We want the mean nearest-neighbour distance of TaNb (Cmmm) at 2.755 Å, within 0.005 Å, and need the thickness of a film with (010) faces that gets us there. Method: PBEsol, program: the unnamed code. The available settings are limited to 4.6, 9.3, 13.9 and 18.5 Å, and the answer must be sought among these.

First run at 4.6 Å: 2.688 Å. First run was at the edge of the available settings, and the value fell short. That leaves only settings on one side to try. Running 13.9 Å next: 2.782 Å. The results at 4.6 Å and 13.9 Å fall on either side of the target, so we picked 9.3 Å in between: 2.754 Å. That is within the tolerance, so the search stops here after three runs.